### Finding a target effective hole mass among crystals that contain silicon

We search 10 crystals that contain silicon for an effective hole mass of 0.65 mₑ, within 0.06 mₑ, calculating one candidate at a time with r2SCAN in VASP 6.6.1. We already know the minimum direct gap of each candidate from previous calculations. The values are as follows.

```
candidate       structure  minimum direct gap (eV)
WSi2GeO8             P3m1                     2.71
SiP2O7             P6_3/m                     7.02
SiSn2N4            spinel                     2.04
Y12SiO20              I23                     3.47
Si3N4                P31c                     5.40
In2Si2O7            Fd-3m                     3.15
ZnSiPbSe4             I-4                     1.69
Mg3ZnSi2Sn2O12         P1                     3.16
ZrSiGe2O6            Pmm2                     2.66
Hf3Si3N8             P31c                     2.98
```

Among crystals that contain silicon, a larger minimum direct gap mostly goes with a larger effective hole mass, according to earlier results. This guides our next pick.

We start with Hf3Si3N8, whose effective hole mass comes out at 1.10 mₑ.

Too high. A smaller minimum direct gap should help, so we try SiSn2N4 (2.04 eV) and get 0.62 mₑ.

This crystal meets the requirement, and we end the search.